I wanted to find the pressure at which the lattice parameter a of FeHO2 (C2/c) reaches 3.0665 Å, within 0.0020 Å, using PBEsol calculations in GPAW 26.7.0. I can only run calculations at the following settings: 0, 2, 4 and 6 GPa.

I started at 4 GPa and obtained 3.0514 Å. The value so far is too low. Since pressure usually shortens the lattice parameters, I moved to 0 GPa, which gave 3.0841 Å. The linear estimate from the two latest runs is 2.2 GPa. Taking the nearest setting, 2 GPa, I obtained 3.0673 Å. The result lies within the tolerance of the target, so no further runs are needed.